At which biaxial strain in its plane does the film height of InSe (single layer) come to 5.317 Å, to within 0.006 Å? Calculations with PBE in Quantum ESPRESSO 7.5 are used to answer this. Calculations are available only at the following settings: -1.5, -0.75, 0, +0.75 and +1.5 %.

A first calculation at 0 % returns 5.378 Å.

This is above the target. Since a single run does not show which direction to take, a second run is made at -0.75 %. It gives 5.410 Å.

The straight line defined by the last two runs meets the target at approximately +1.43 %. The next run is therefore made at +1.5 %, the nearest available setting, giving 5.314 Å.

The result is within the tolerance, so no further run is needed. In total, three runs were made.